Finding the pressure that gives NiRuGe2 (Pmn2_1) a chosen density

The pressure is varied until the density of NiRuGe2 (Pmn2_1), calculated with PBEsol in VASP 6.6.1, lies within 0.030 g/cm³ of 9.322 g/cm³. The choice is limited to 0, 5, 10 and 15 GPa, since runs are possible only there.

Starting at 0 GPa, the value is 9.100 g/cm³.
10 GPa comes next and gives 9.564 g/cm³. It was chosen because the value so far is too low and pressure raises the density.
Through the last two results, a straight line meets the target at about 4.8 GPa, so the next run is at 5 GPa. It gives 9.342 g/cm³.
The result is within the tolerance, and no further run is needed.